The task is to find, among 13 crystals that contain germanium, one whose band gap is 3.42 eV within 0.09 eV. Calculations use PBEsol0 in PySCF 2.15.1, one crystal at a time. The geometries come from an earlier relaxation with r2SCAN.

The candidates and their known mean atomic masses:

| candidate | mean atomic mass (u) |
|---|---|
| Si5Ge3 (Amm2) | 45 |
| TiGeO4 (Cmmm) | 31 |
| SiGe3 (P-4m2) | 61 |
| CdCu2GeSe4 (I-42m) | 79 |
| GeSnO4 (Cmmm) | 43 |
| SiGeO4 (Cmmm) | 27 |
| SiGe3 (P3m1) | 61 |
| SiGe (zinc blende) | 50 |
| ZrGeO4 (Cmmm) | 38 |
| GeTe (R3m) | 100 |
| Si3Ge (P3m1) | 39 |
| Si3Ge4Sn (Pmm2) | 62 |
| Si7Ge (P-43m) | 34 |

The choice is guided by earlier results for crystals that contain germanium: where the mean atomic mass is higher, the band gap is mostly smaller.

The first candidate is SiGeO4. Its band gap comes out at 5.64 eV. That is too high, so a crystal with a higher mean atomic mass is next: SiGe3 (P-4m2), at 61 u. It gives 1.47 eV. Joining the last two results by a straight line points to a mean atomic mass of about 45 u. Among the rest, Si5Ge3, at 45 u, is closest. Its result is 1.61 eV. Too low, so next is TiGeO4, with its lower mean atomic mass (31 u). It comes out at 3.41 eV. With this result the search is complete: this crystal meets 3.42 eV.